Minimum direct gap of AlIn3Sb2As2 (C2) as a function of biaxial strain in the (100) plane: locating a target value

The question addressed here is which biaxial strain in the (100) plane gives AlIn3Sb2As2 (C2) a minimum direct gap of 0.713 eV, to within 0.010 eV. Runs are carried out with mBJ in VASP. Each structure had already been relaxed with r2SCAN, and these calculations were performed on the resulting geometries. Runs may be carried out at -1.6, -0.8, 0, +0.8 and +1.6 %, and at no other settings.

The first run, at 0 %, gives 0.784 eV. This is above the target, and a single run does not show which way to move, so a second run is made at +1.6 %. It gives 0.632 eV. On a linear estimate from the two most recent runs, the target lies near +0.75 %. A run at +0.8 %, the nearest available setting, gives 0.715 eV. With this the target of 0.713 eV is met to within tolerance, and no further runs are needed.